The aim is to find which of 14 crystals of four elements has an elastic constant C12 of 75 GPa, within 4 GPa. The elastic constant C12 is calculated with PBE in the unnamed code, one candidate at a time. The following table summarizes the formation energy of the candidates, as obtained in earlier calculations.

| candidate | structure | formation energy (eV/atom) |
|---|---|---|
| YCd4AsO4 | P4/mmm | −1.236 |
| Ni3SnPbS2 | R-3m | −0.349 |
| Ti2InNi2P | R3m | −0.538 |
| ZnHgSiSe4 | I-4 | −0.444 |
| HfAl2PbO6 | P4/mmm | −2.442 |
| AlInBiAs | R3m | −0.117 |
| YSc2GaN4 | R3m | −1.300 |
| Ti3Al2W3C4 | P-3m1 | −0.522 |
| YNbBe2Si2 | P-3m1 | −0.560 |
| Mg4SiSn3As8 | P3m1 | −0.234 |
| BaSrNb2O6 | P4/mmm | −2.836 |
| InBAsP | P-4m2 | 0.117 |
| GaInSbP | R3m | −0.208 |
| HfTiPb2O6 | P4mm | −2.403 |

Earlier results for crystals of four elements show that those with a higher formation energy mostly have a lower elastic constant C12. This guides the choice of candidates.

The first calculation is made for ZnHgSiSe4 and yields 18 GPa. Because the last result is too low, the search moves to a crystal with a lower formation energy, namely HfTiPb2O6 (−2.403 eV/atom). The result is 69 GPa. From the last two results, a linear estimate puts the target at a formation energy of about −2.633 eV/atom. The best match among the remaining candidates is HfAl2PbO6, with −2.442 eV/atom. It gives 152 GPa. The interval from −2.442 eV/atom to −2.403 eV/atom is where, according to the results and the guiding rule, the formation energy of the wanted crystal should lie. None of the candidates not yet computed falls inside it, and the search therefore ended without a result. Its closest approach was HfTiPb2O6, at 69 GPa.